Setting the band gap of Sn2H2O (C2/m) through the biaxial strain in the (010) plane

The question here is at which biaxial strain in the (010) plane the band gap of Sn2H2O (C2/m) reaches 0.328 eV, within 0.006 eV. I answered it with rev-vdW-DF2 calculations in Quantum ESPRESSO. I should say that runs are possible at -1.5, -0.75, 0, +0.75 and +1.5 % and at nothing in between.

Starting at +0.75 %, the result was 0.364 eV. That is too high, and from one run alone it isn't clear which way to go, so the second run was at 0 %. It gave 0.346 eV. A linear estimate from the last two runs gives about −0.75 %. The next run was therefore at −0.75 %, the nearest available setting, with a result of 0.329 eV. This result is close enough to 0.328 eV, so no further runs are needed. The search took three runs in total.